# A target band gap among crystals of space group Cmcm

Among 10 crystals of space group Cmcm, we look for a band gap of 5.4 eV, within 0.1 eV. Calculations with HSE06@PBE in GPAW 26.7.0 handle one candidate at a time. Before these calculations, the structures had already been relaxed with PBE.

Before any calculation, the mean atomic mass of every candidate is at hand:

```
candidate,mean atomic mass (u)
CaLiF3,21
CsAu2Br3,128
Y3NbO7,43
CsAu2Cl3,106
LaLu2NbO7,63
Li4GeO4,18
SrZrO3,45
ZnGe2O5,36
Ga2Tl2Te3Se,126
CsAu2I3,151
```

In earlier results for crystals of space group Cmcm, those with a higher mean atomic mass mostly had a smaller band gap. This rule shapes which candidate comes next.

The first calculation is for CsAu2Br3. It yields 2.3 eV.

This is below the target. A candidate with a lower mean atomic mass should help, and SrZrO3 has one, at 45 u. Its result is 5.4 eV.

The result falls within the tolerance. This is the crystal the search set out to find.